### Search for a substitution energy target among point defects in crystals that contain indium

Among 11 point defects in crystals that contain indium, a crystal is sought whose substitution energy is 1.2 eV ± 0.1 eV. Candidates are calculated one by one with PET-OMat-S in UPET 0.3.1. Known change in volume per atom of the candidates (earlier calculations):

```
candidate   crystal structure                      defect  change in volume (%)
In2S3                    R-3c  Sb-doped, cell of 40 atoms                  2.27
InSb              zinc blende  Si-doped, cell of 32 atoms                 −1.02
AlInCu2O4               P-3m1  Zn-doped, cell of 32 atoms                  2.32
AlInSbP                  Pmm2  Si-doped, cell of 32 atoms                  0.43
Ga3InCu4O8               P2/m  Zn-doped, cell of 32 atoms                  0.90
InBiO3                    R3c  Ge-doped, cell of 40 atoms                 −0.12
Ga2InBP4                 P3m1  Pb-doped, cell of 32 atoms                  0.76
ScGa2InO6               P-3m1  Al-doped, cell of 30 atoms                 −1.11
InCuSe2                 I-42d  Hg-doped, cell of 32 atoms                 −0.13
Ga3In3As5P                 R3  Cd-doped, cell of 48 atoms                 −0.17
InN                  wurtzite  Mo-doped, cell of 36 atoms                  0.53
```

In earlier results for point defects in crystals that contain indium, the substitution energy mostly rises with the change in volume per atom: a larger change in volume per atom goes with a higher substitution energy. The candidates are chosen accordingly.

1. Starting with Si-doped InSb, the calculated substitution energy is 1.0 eV.
2. The value is below the target, which calls for a larger change in volume per atom. Cd-doped Ga3In3As5P, at −0.17 %, gives 0.5 eV.
3. The result for Cd-doped Ga3In3As5P moved away from the target, contrary to the rule of thumb, so the change in volume per atom does not determine the outcome alone. The search continues. Since the value lies below the target, Si-doped AlInSbP is chosen for its larger change in volume per atom of 0.43 %. It yields 1.2 eV.

This crystal is the one sought, and the search ends after three runs.